## Selecting from crystals that contain molybdenum by density

Using PET-OMAD-S in UPET, we calculate the density of 13 crystals that contain molybdenum one at a time until we find one that reaches 9.98 g/cm³ within 0.20 g/cm³. We already know the mean atomic mass of all the candidates, and it is given in the following table.

```
candidate   structure  mean atomic mass (u)
WMoO4            Cmmm                 57.30
SrMo2PbO8         I-4                 51.23
Mo3Si5Ge           Cm                 55.66
Ta2VMoC4         R-3m                 69.60
Mo3O            P-31c                 75.96
Ta5Mo            Cmmm                166.78
TaMoC2           Imm2                 75.23
MoPbO4         I4_1/a                 61.19
LiMoS2           R-3m                 41.75
Mo3Si           Pm-3n                 78.98
Zr3Ta2MoC6       P3m1                 66.97
ScHfGa2Mo2       Amm2                 92.47
WMoO5            Amm2                 51.40
```

Among crystals that contain molybdenum, a higher mean atomic mass has mostly gone together with a higher density in earlier results. We use this trend to decide which candidate to try next. The search opens with Ta2VMoC4, whose calculated density is 11.31 g/cm³. This is too high, so a crystal with a lower mean atomic mass is chosen next: Mo3Si5Ge, with a mean atomic mass of 55.66 u. It gives 6.83 g/cm³. A linear estimate from the last two results places the target near a mean atomic mass of 65.46 u. Among those left, Zr3Ta2MoC6 comes closest with 66.97 u, and the calculation gives 9.59 g/cm³. At this point the search can go no further. The rule we have followed, together with what the calculations have shown, puts the mean atomic mass of the wanted crystal somewhere between 66.97 u and 69.60 u, yet none of the remaining candidates lies there. Of everything computed in the three runs, the value for Zr3Ta2MoC6 came closest, at 9.59 g/cm³.